For Si4Ge3SnC2 (Cm), we seek the biaxial strain in the (001) plane at which the volume per atom comes to 17.886 Å³ within 0.050 Å³, using PBEsol calculations in the unnamed code. Calculations are available only at -2, -1, 0, +1 and +2 %, so the answer must be chosen from these settings.

Starting at 0 % gives 17.389 Å³. Because stretching a crystal usually gives it more volume, a value that is too low calls for a move to +2 %. That setting gives 17.859 Å³. The result is within the tolerance, which ends the search after two runs.